## Finding a crystal with a chosen effective electron mass among crystals that contain germanium

There are 10 crystals that contain germanium to choose from. We look for one with an effective electron mass of 0.24 mₑ, within 0.01 mₑ. The effective electron mass is calculated with PBEsol in SIESTA 5.4.2, one candidate at a time. The structures used here come from an earlier relaxation with PBE.

Earlier calculations give the minimum direct gap of every candidate. These values are listed below.

| candidate | structure | minimum direct gap (eV) |
|---|---|---|
| Mg4SiGe3N8 | P1 | 2.570 |
| Si13Ge | R3m | 1.273 |
| SiGeSn2O8 | Immm | 0.833 |
| Si3Ge3N8 | C2 | 2.805 |
| Si5GeC6 | P3m1 | 3.011 |
| Si2GeN4 | Cc | 3.332 |
| Zr3GeO8 | P-4m2 | 0.881 |
| Si3Ge3N8 | R3 | 2.788 |
| ZrGeO4 | P-4m2 | 0.886 |
| Ge2SiN4 | Cc | 2.496 |

The choice is guided by earlier results for crystals that contain germanium. In those, the minimum direct gap and the effective electron mass mostly increase together. A larger minimum direct gap therefore points to a larger effective electron mass.

The first candidate is Si5GeC6. Its effective electron mass comes out as 0.43 mₑ. We are above the target. Next is Si13Ge, with a smaller minimum direct gap of 1.273 eV. Its result is 0.26 mₑ. A linear estimate from the last two results points to a minimum direct gap near 1.069 eV. The closest remaining candidate is ZrGeO4 (0.886 eV). The result is 0.24 mₑ. The value agrees with 0.24 mₑ within the tolerance. So this crystal is the one we wanted.